Our goal: tune the biaxial strain in the (110) plane until the density of SnO2 (rutile) comes to 6.79 g/cm³, to within 0.01 g/cm³. Each run is a PET-MAD-S 1.6+D3(BJ) calculation done in UPET. The list of possible settings is short: -0.75, 0, +0.75 and +1.5 %. Nothing outside that list can be run.

We begin at 0 %, which gives 6.95 g/cm³.

The result is too high. It helps to recall that stretching a crystal usually lowers its density. Following that, we try +1.5 %, which gives 6.79 g/cm³. Close enough, so no further runs are needed.